**Finding a crystal with a chosen density among crystals that contain ruthenium**

The search looks among 16 crystals that contain ruthenium for one with a density of 5.758 g/cm³, to within 0.300 g/cm³. Candidates are calculated one after the other with LAK in VASP 6.6.1. Already available for all candidates is the mean atomic mass, listed here:

```
candidate     structure  mean atomic mass (u)
Al2CoRu          P4/mmm                  53.5
RuSi2          fluorite                  52.4
CoRuSiGe           P4mm                  65.2
Al2RuOs          P4/mmm                  86.3
RuSi          CsCl type                  64.6
TaRuSb     half-Heusler                 134.6
Ru4BiP             P4mm                 107.4
CoRu5Mo2           Amm2                  94.5
NiIrRu2            P2/m                 113.3
Sr2RuBiO6         Fm-3m                  58.1
Ru4AsP             P4mm                  85.0
Al3Ru2           I4/mmm                  56.6
HfRu3        Cu3Au type                 120.4
NiRu3              Pmm2                  90.5
Al2NiRu          P4/mmm                  53.4
TaRu2            P6_422                 127.7
```

Among crystals that contain ruthenium, a higher mean atomic mass has mostly gone with a higher density in earlier results, and the search uses this as a guide.

The first candidate is HfRu3, with a density of 12.702 g/cm³. That is too high, so a crystal with a lower mean atomic mass comes next: RuSi2, whose mean atomic mass is 52.4 u. It gives 5.729 g/cm³. This crystal is the one that was looked for, so the search ends after two runs.